# Finding the biaxial strain in the (001) plane that gives TaVO5 (P2_1/m) a chosen mean nearest-neighbour distance

We seek the biaxial strain in the (001) plane at which TaVO5 (P2_1/m) has a mean nearest-neighbour distance of 1.8053 Å, to within 0.0006 Å, and we use PBEsol in GPAW to find it. We can run the calculation only at -1.2, 0, +1.2 and +2.4 %.

The first run, at +1.2 %, gives 1.7938 Å. We are below the target but cannot yet tell which way to move, so we calculate at 0 % as well. This gives 1.7966 Å. Still short of the target after a step in the right direction, we go on to −1.2 % and obtain 1.8051 Å. With 1.8051 Å at −1.2 %, we reach the target. The search takes three runs in all.